At which biaxial strain in its plane does the band gap of CdSnSeS (single layer) reach 0.456 eV, within 0.030 eV? Calculations with PW91 in FLEUR are used to answer this. For the structures themselves, a prior relaxation with PBEsol was used. Calculations are available at -1.6, -0.8, 0, +0.8 and +1.6 % and at no other settings.

Starting at −1.6 % gives a value of 0.243 eV. Too low a value from the first run, made at the end of the available range, leaves only one direction open. The next run therefore uses −0.8 % and gives 0.451 eV. This lies within the tolerance of the target, and the search ends after two runs.